We want the pressure that brings the lattice parameter a of Sc2O3 (R-3c) to 5.295 Å, with a tolerance of 0.002 Å. To find it, we run calculations with PBEsol in VASP at several settings. The available settings are limited to 0, 2, 4 and 6 GPa.

At 0 GPa, the first calculation gives 5.322 Å. With the result too high, we use a piece of physics: pressure usually shortens the lattice parameters. That puts the next setting at 2 GPa, and the calculation gives 5.308 Å.

A straight line through the last two runs reaches the target at about 3.9 GPa. The nearest available setting is 4 GPa, and it gives 5.294 Å. That is close enough to the target of 5.295 Å, and we can stop.